We look for a crystal with an elastic constant C11 of 234.12 GPa, allowing 7.00 GPa, among 10 crystals that contain oxygen. One candidate at a time is calculated with PBEsol in VASP 6.6.1.

Previous calculations provide the formation energy of each candidate. They are listed in the table below.

```json
[
  {"candidate": "Mg6WSeO12", "structure": "R-3", "formation energy (eV/atom)": -2.334},
  {"candidate": "CsBrO3", "structure": "R3m", "formation energy (eV/atom)": -0.787},
  {"candidate": "La2Zr2O7", "structure": "Fd-3m", "formation energy (eV/atom)": -3.618},
  {"candidate": "Cu3IO", "structure": "Pm-3m", "formation energy (eV/atom)": -0.065},
  {"candidate": "Mg6WTeO12", "structure": "R-3", "formation energy (eV/atom)": -2.429},
  {"candidate": "LiCoSeO", "structure": "R3m", "formation energy (eV/atom)": -0.985},
  {"candidate": "V2Cd2O7", "structure": "Fd-3m", "formation energy (eV/atom)": -1.925},
  {"candidate": "Sc2CuAgO4", "structure": "P-6m2", "formation energy (eV/atom)": -2.393},
  {"candidate": "MgZn4CdO6", "structure": "P3m1", "formation energy (eV/atom)": -1.592},
  {"candidate": "SiCO4", "structure": "F-43m", "formation energy (eV/atom)": -1.773}
]
```

To choose among the candidates, we use what earlier results for crystals that contain oxygen show: a higher formation energy mostly comes with a lower elastic constant C11.

The first candidate is Mg6WSeO12, with an elastic constant C11 of 251.90 GPa. Since the result lies above the target, we turn to a crystal with a higher formation energy. This is V2Cd2O7, at -1.925 eV/atom, and it gives 298.31 GPa. The result for V2Cd2O7 moved away from the target, against the rule of thumb, so the formation energy is not all that counts. The search continues. Since the result lies above the target, we turn to a crystal with a higher formation energy. This is LiCoSeO, at -0.985 eV/atom, and it gives 170.99 GPa. A linear estimate through the last two results gives a formation energy of about -1.451 eV/atom. Next is MgZn4CdO6, with -1.592 eV/atom, the closest among the remaining candidates. The result is 178.43 GPa. Because this is too low, we try SiCO4, which has a lower formation energy (-1.773 eV/atom), and obtain 240.23 GPa. This crystal is the one that was looked for, so the search ends here.